# How to find the pressure that gives Nb2Pb4O9 (P-3m1) a wanted density

We want to find the pressure at which Nb2Pb4O9 (P-3m1) has a density of 8.75 g/cm³, allowing 0.03 g/cm³ either way. Each run is a calculation with SCAN in VASP. Runs are available at 0, 2, 4 and 8 GPa and at no other settings.

A first calculation at 0 GPa yields 8.10 g/cm³. A value that is too low can be corrected with some basic physics: pressure raises the density. So we move to 4 GPa. This gives 8.44 g/cm³. A straight line through the last two runs reaches the target at about 7.6 GPa. The nearest available setting is 8 GPa, which gives 8.73 g/cm³. That result is close enough to 8.75 g/cm³, and we can stop.

To close this part, the following table gathers all the runs in the order they were carried out.

```
pressure (GPa)  density (g/cm³)
0                          8.10
4                          8.44
8                          8.73
```